We want the share of In replaced by Al at which GaIn3O6 (R3) has a lattice parameter a of 4.8828 Å, give or take 0.0300 Å. I used PBE in CP2K to find it. The settings available to me are 0, 33.3, 66.7 and 100 %, and nothing in between.

The first run, at 33.3 %, gives 5.3148 Å.
This is too high. I needed a second point to see the direction. At 66.7 % I get 5.0848 Å.
A linear estimate through the last two runs points to about 96 %. 100 % is the nearest setting available, and it gives 4.8811 Å.
This is close enough to 4.8828 Å. The search ends after three runs.